The 9 candidates are crystals with the cubic perovskite structure, and the aim is an elastic constant C44 of 52 GPa within 2 GPa. Calculations use PET-OMat-S in UPET 0.3.1, one candidate per run.

Known volume per atom of the candidates, from previous calculations:

```
candidate  volume per atom (Å³)
RbPbBr3                    42.8
YMnS3                      19.4
KCdF3                      17.8
RbSnBr3                    40.6
CsCuCl3                    24.7
CrPbO3                     11.9
RbGeBr3                    34.7
NdFeS3                     18.8
MoPbO3                     13.7
```

The choice was guided by earlier results for crystals with the cubic perovskite structure: where the volume per atom is larger, the elastic constant C44 is mostly lower.

The first candidate is CrPbO3, with an elastic constant C44 of 94 GPa.

Above target, so the next candidate has a larger volume per atom: CsCuCl3 at 24.7 Å³, giving 23 GPa.

A linear estimate from the last two results places the target near a volume per atom of 19.5 Å³. The closest remaining candidate, YMnS3 at 19.4 Å³, gives 19 GPa.

The rule of thumb fails for YMnS3: its result lies further from the target. The volume per atom therefore does not decide alone. More candidates follow. Since the last value falls short of the target, a candidate with a smaller volume per atom is chosen. MoPbO3 (13.7 Å³) gives 51 GPa.

The target of 52 GPa is met by this crystal. The search is complete after four runs.